Using PBE+D3(BJ) in CP2K 2026.2, we calculate the minimum direct gap of 8 crystals of space group Cm that contain oxygen one at a time until one comes to 0.37 eV, within 0.07 eV.

For every candidate we already know the mean atomic mass, given in the following table.

```
candidate  mean atomic mass (u)
ZnSn7O8                   64.02
Ga3InO6                   42.00
Bi4TeSe4O                129.54
AlGa3O6                   33.21
Ga2SiGeO7                 32.01
ZnSiO3                    28.29
MgZn2CdO4                 41.43
AlGaIn2O6                 42.23
```

For crystals of space group Cm that contain oxygen, earlier results suggest that the minimum direct gap is mostly smaller where the mean atomic mass is higher. We let this guide the search.

Starting with ZnSn7O8, we get 0.95 eV.

The value is too high. Bi4TeSe4O has a higher mean atomic mass, namely 129.54 u, so it comes next, giving 0.32 eV.

This is the crystal we were looking for, and the search ends here.